The number of layers required for a chosen effective electron mass in B2O3 (R-3c)

The problem is to find the number of layers at which the effective electron mass of B2O3 (R-3c) reaches 0.582 mₑ, within 0.002 mₑ. Calculations with r2SCAN+rVV10 in VASP are used to answer it. Only the settings 1, 2, 3 and 4 layers may be used for runs. Intermediate values are not accessible.

The first run, at 4 layers, gives 0.575 mₑ. The first run was placed at one end of the range of settings, and its result came out too low. Only settings on one side are left to try, so the search moves to 2 layers, which gives 0.603 mₑ. Since the target is bracketed by the runs at 2 layers and 4 layers, the next run is at 3 layers, between the two. It gives 0.581 mₑ. This lies within the tolerance of the target, and the search ends here after three runs.

The table that follows records each of the preceding runs, listed in the order in which they were carried out.

| layers | electron mass (mₑ) |
|---|---|
| 4 | 0.575 |
| 2 | 0.603 |
| 3 | 0.581 |